Crystals that contain aluminium: locating a crystal with a chosen band gap on the k-point mesh

The goal is a band gap on the k-point mesh of 2.43 eV, within 0.10 eV. We test 13 crystals that contain aluminium one by one, using PBE+U in VASP. Zero stands for any gap under 0.1 eV.

For each candidate, the known mean atomic mass is given below.

```
candidate    structure  mean atomic mass (u)
AlTl2CoF7         Imma                  57.1
Gd2MgAl3      P6_3/mmc                  70.0
SrMn2Al2O7        C2/c                  30.3
Li4Al3FeO8        R-3m                  18.3
Gd5Al2Ni2         Pbam                 106.4
Tb2AlFeO6       P2_1/c                  49.7
EuAl6InCu5        Imm2                  57.4
Eu2Al2Ga6Os     P4/mmm                  87.9
Eu2Zn5Al          Cmcm                  82.2
Cr2Al2CdO7        C2/c                  31.9
MgAl2Ni2O7        C2/c                  25.6
AlFeNiO4          Imma                  29.4
NaMnAlO4        P6_222                  24.1
```

The choice follows a trend from earlier results for crystals that contain aluminium: where the mean atomic mass is higher, the band gap on the k-point mesh is mostly smaller.

First, Gd2MgAl3: the band gap on the k-point mesh is 0.00 eV.

Below the target, the search moves to a lower mean atomic mass and takes NaMnAlO4 (24.1 u). This gives 0.35 eV.

Since this is too low, a crystal with a lower mean atomic mass is taken next: Li4Al3FeO8, with a mean atomic mass of 18.3 u, which gives 2.63 eV.

We report a negative result. Based on the data and the selection rule, the sought crystal should have a mean atomic mass from 18.3 u to 24.1 u. The remaining candidates all lie outside this interval. Li4Al3FeO8 came closest, with 2.63 eV.